### Density of TaVN2 (P3m1) as a function of pressure

At which pressure does the density of TaVN2 (P3m1) equal 9.18 g/cm³, within 0.01 g/cm³? The question is answered by PBE calculations in CP2K. The setting can take only the values 0, 1.5, 3 and 4.5 GPa, and no others are available for calculation.

The initial run is made at 0 GPa and gives 9.06 g/cm³. At this stage the result was too low. It is known that pressure raises the density. Accordingly, the search moved to 1.5 GPa, where the calculated value was 9.12 g/cm³.

A straight line through the last two runs reaches the target at about 3.0 GPa. The nearest available setting, 3 GPa, gives 9.18 g/cm³. As this is within the tolerance of the target value, no further runs were made. The search required three runs.

A complete list of the runs, in the order in which they were made, is given in the table below.

| pressure (GPa) | density (g/cm³) |
|---|---|
| 0 | 9.06 |
| 1.5 | 9.12 |
| 3 | 9.18 |